Which of 12 crystals that contain sulfur has a minimum direct gap of 0.89 eV, within 0.09 eV? The minimum direct gap is calculated for one candidate at a time with SCAN in VASP. The crystal structures had previously been relaxed with r2SCAN.

The known mean atomic masses of the candidates are as follows.

```
candidate,structure,mean atomic mass (u)
CsCuMoS4,F-43m,60
La3AgGeS7,P6_3,68
Hf4TeSe2S5,Cm,97
TiPbSO2,P4/mmm,64
GaInS3,R3c,56
KScTeS,Pmm2,61
Nb2S5,Pbam,49
ZnS,P6_3mc,49
ZnHgS2,Cm,83
InAgS2,Pna2_1,72
Cd2HgTe2S,Imm2,119
Ge2As2Te4S,Cm,93
```

Among crystals that contain sulfur, a higher mean atomic mass has mostly gone with a smaller minimum direct gap in earlier results, and the choice is guided by this.

The first candidate is ZnS, with a minimum direct gap of 2.68 eV. With the result above the target, Hf4TeSe2S5 follows, having a mean atomic mass of 97 u, which is higher. Its result is 0.28 eV. The straight line through the two most recent results meets the target at a mean atomic mass of about 85 u. Nearest of the rest is ZnHgS2, at 83 u, with a result of 0.76 eV. Drawing a straight line through the two latest results gives a mean atomic mass of roughly 79 u. InAgS2, with 72 u, is nearest among those remaining and returns 0.89 eV. This crystal meets the target within the tolerance and is the one sought, found after four runs.